For MnNi2Ge (Heusler), the pressure is to be found at which the volume per atom equals 12.24 Å³ to within 0.03 Å³. The question is answered by calculations with PBE, using VASP 6.6.1. No settings other than 0, 2.5, 5, 7.5 and 10 GPa were considered in the calculations.

At 2.5 GPa, the first run yields 12.06 Å³.

The next run used 0 GPa, which gave 12.24 Å³. This setting was chosen on the side indicated by physics, since pressure lowers the volume per atom and the preceding value was too low.

The target 12.24 Å³ is thereby reached within the tolerance, and no further runs were made.